Which pressure gives HfTaSnS6 (P3m1) a lattice parameter c of 17.3254 Å, within 0.0400 Å? We find out by calculation with PBE+D3(BJ) in GPAW. Runs are available only at 0, 1, 2, 3 and 4 GPa.

The search starts at 4 GPa, which gives 16.4734 Å. At this point the value is too low. A known fact helps here: pressure usually shortens the lattice parameters. It points the search toward 2 GPa. The value for 2 GPa is 16.7995 Å. The last step went the right way but not far enough. So the next run is at 1 GPa, further on. It gives 17.0221 Å. Fitting a straight line to the last two runs gives about -0.4 GPa. So the next run is at 0 GPa. It gives 17.3204 Å. That result is close enough to the target of 17.3254 Å. The search stops here.